This search looks for the pressure that brings the mean nearest-neighbour distance of TiWGe (P-62m) to 2.582 Å. A deviation of up to 0.002 Å is accepted. All runs use r2SCAN in VASP. Runs were possible only at the settings 0, 3, 6 and 12 GPa.

A first calculation at 0 GPa returns 2.592 Å. The result so far is too high. It is known that pressure usually brings the atoms closer together. The next run therefore uses 6 GPa. It gives 2.573 Å.

By a linear estimate, the target lies at roughly 3.2 GPa. The run is made at 3 GPa, the nearest available setting. It returns 2.582 Å. The result is within the tolerance. No further runs are needed.